The task is to find the pressure at which InP (zinc blende) has a bulk modulus of 74.02 GPa, to within 0.90 GPa. The calculations use PBEsol in Quantum ESPRESSO. Calculations are available only at the following settings: 0, 1, 2 and 3 GPa.

A first calculation at 2 GPa yields 76.01 GPa. The value is above the target. One run alone does not show the direction, so we try 1 GPa next and obtain 71.62 GPa. Here the target falls in a gap. The results for the neighbouring settings 1 GPa and 2 GPa lie on either side of 74.02 GPa, and neither is within the tolerance. The nearest is 2 GPa, which gives 76.01 GPa. A linear estimate between the two places the target at roughly 1.5 GPa.